Runs with PBEsol in FLEUR are used to find the biaxial strain in the (001) plane at which Na2PtO2 (Immm) reaches a band gap of 1.172 eV. A deviation of up to 0.010 eV is accepted. Before these calculations, all structures were relaxed with PBE. Calculations are available only at -2.4, -1.2, 0, +1.2 and +2.4 %.

The first run is at 0 %. It gives 1.344 eV. The result is too high. A single run cannot show the direction. The next run is at +2.4 %, and it gives 1.168 eV. The tolerance is met. The search took two runs in total.